# Strain along [0001] under uniaxial stress required for a target transverse strain in InAlN2 (P3m1)

Calculations with PBEsol, carried out in VASP, were used to determine the strain along [0001] under uniaxial stress at which the transverse strain of InAlN2 (P3m1) equals -0.18 % within 0.04 %. Results exist for the settings -1.5, -0.75, +0.75 and +1.5 % only. Intermediate settings were not computed.

A first calculation at +1.5 % gives -0.37 %.
As a crystal that is stretched in one direction usually shrinks across it, and the value obtained so far was too low, the search continued with -0.75 %. The result was 0.20 %.
On a straight line through the last two results, the target lies at approximately +0.75 %. At +0.75 %, the closest available setting, the value is -0.19 %.
As the result falls within the tolerance, the search is complete.